# Target electron affinity for WTe2 (single layer): search over strain along the line at right angles to a shortest lattice vector under uniaxial stress

At which strain along the line at right angles to a shortest lattice vector under uniaxial stress does the electron affinity of WTe2 (single layer) come to 3.75 eV, within 0.01 eV? Calculations with PBE in CP2K are used to answer this. Calculations are available only at the following settings: -1.6, -0.8, 0, +0.8 and +1.6 %.

At 0 %, the first run yields 3.70 eV. The value is too low. One run does not indicate the direction, so a second run follows at +0.8 %, giving 3.75 eV. This lies within the tolerance of the target value, and the search ends here.